## Setting the strain along [100] under uniaxial stress to match a wanted uniaxial stress for V2Al5 (P4/mbm)

Goal of this workflow: a uniaxial stress of -1.70 GPa (within 0.20 GPa) for V2Al5 (P4/mbm), reached by adjusting the strain along [100] under uniaxial stress. Each run is a MACE-MPA-0 calculation in MACE. Only the following settings are available for runs: -1, -0.5, +0.5 and +1 %.

At +0.5 %, the first calculation comes out at 1.03 GPa. The result so far is too high. Since more stretching needs more tensile stress, the next run moves to -1 %, which gives -2.13 GPa.

The target lies between the results at -1 % and +0.5 %, so we try -0.5 %, which sits between them. It gives -1.06 GPa. The closest result is -2.13 GPa, from -1 %, but it is still outside the tolerance. The target -1.70 GPa lies between the results for the neighbouring settings -1 % and -0.5 %, and a linear estimate places it at about -0.80 %.